Out of 9 crystals that contain silicon, we want the one with a band gap of 3.2 eV, within 0.2 eV. Calculations use PBE+D3 in GPAW and treat one candidate at a time. Each crystal structure was first relaxed with PBE, and the calculations started from these geometries. The following table gives the known mean atomic mass of each candidate.

| candidate | structure | mean atomic mass (u) |
|---|---|---|
| MgSiN2 | Pna2_1 | 20.1 |
| Ba3Cd3SiGe2 | R32 | 102.5 |
| SiGeN2O | P2_1 | 28.9 |
| Si2SnO6 | C2 | 30.1 |
| Si3N4 | I-43d | 20.0 |
| Ba3SiGe2Sn3 | R32 | 104.6 |
| BaSi | Cmcm | 82.7 |
| SiO2 | P4_12_12 | 20.0 |
| Si2SnO6 | C222 | 30.1 |

What we know from crystals that contain silicon is that a higher mean atomic mass tends to come with a smaller band gap. The choice of candidates follows from this.

The first calculation, for Si3N4, gives 4.0 eV.

That is too high, so the next candidate has a higher mean atomic mass: Si2SnO6 (C2), with 30.1 u. It gives 3.3 eV.

We have found the crystal we were looking for, after two runs.